At which strain along [001] under uniaxial stress does the volume per atom of Mo4TeSe7 (Cm) come to 21.00 Å³, within a tolerance of 0.02 Å³? This is established through calculations with rev-vdW-DF2 using VASP. For this purpose, computations are limited to the values -1, 0, +1 and +2 %.

The search begins at +2 %, where the result is 21.37 Å³. The result so far is too high. The relation that stretching a crystal usually gives it more volume determines the side on which the search continues, and the calculation at 0 % yields 21.13 Å³. The last two runs, joined by a straight line, indicate the target at roughly -1.1 %. The closest setting that can be used is -1 %, where the result is 21.00 Å³. This agrees with the target within the tolerance, so no further calculation is required.